# Crystals that contain vanadium: search for a crystal with the required minimum direct gap

This record covers a search among 11 crystals that contain vanadium for a minimum direct gap of 1.65 eV within 0.10 eV. The minimum direct gap of each candidate was calculated individually, using TPSS in VASP. The crystal structures had been relaxed with PBEsol beforehand.

Known values of the mean atomic mass for the candidates are tabulated below.

```
candidate	mean atomic mass (u)
Sr2VInO6 (Fm-3m)	43.70
K2VAgS4 (Fddd)	45.66
VInO4 (C2/m)	38.29
Sr2VGaO6 (Fm-3m)	39.19
Sr2YVO6 (Fm-3m)	41.11
TaVO5 (I4mm)	44.56
Li3VO4 (Pmn2_1)	16.97
Ta3VO10 (P4mm)	53.84
Sr2VAlO6 (Fm-3m)	34.92
VInO4 (Cmmm)	38.29
K2VAgTe4 (Fddd)	93.43
```

Earlier results for crystals that contain vanadium showed that those with a higher mean atomic mass mostly had a smaller minimum direct gap. This trend was used to choose the next candidate.

VInO4 (C2/m) was calculated first. Its minimum direct gap came out at 3.16 eV. To bring the value down, a higher mean atomic mass was needed. K2VAgS4, at 45.66 u, was calculated and returned 1.50 eV. Drawing a straight line through the last two points gave a mean atomic mass of about 44.99 u. TaVO5, with 44.56 u, was nearest among those left and yielded 0.22 eV. TaVO5 did not follow the rule of thumb: its result moved away from the target. The mean atomic mass alone was therefore not decisive, and further candidates were calculated. To bring the value up, a lower mean atomic mass was needed. Sr2VGaO6, at 39.19 u, was calculated and returned 1.62 eV. The result met the target of 1.65 eV within the tolerance, so this was the crystal being sought.